Search for a target band gap among crystals of space group Cm

Among 10 crystals of space group Cm, a crystal is sought whose band gap equals 2.849 eV, within 0.100 eV. Each candidate is calculated in turn with PBE in GPAW. The calculations start from structures previously relaxed with r2SCAN.

The mean atomic mass is already known for every candidate and is listed below.

| candidate | mean atomic mass (u) |
|---|---|
| Ge2TeS | 76.2 |
| Mg3ZnSe4 | 56.8 |
| AlGa3P2N2 | 40.8 |
| Al3Ga2InAs2P4 | 50.7 |
| Mg3ZnS4 | 33.3 |
| Si4GeSn2PbO16 | 36.9 |
| Mg3ZnSeS3 | 39.2 |
| Si4GePb2C5 | 55.0 |
| TaNb5Bi6 | 158.3 |
| Hg4TeSeS2 | 134.1 |

Among crystals of space group Cm, a higher mean atomic mass has mostly gone with a smaller band gap in earlier results. The choice of candidate follows this. For the first candidate, Mg3ZnSe4, the band gap comes out as 2.074 eV. Too low a result leads to Mg3ZnS4, a candidate with a lower mean atomic mass (33.3 u). The calculation gives 2.859 eV. That crystal meets the target of 2.849 eV, and the search stops here.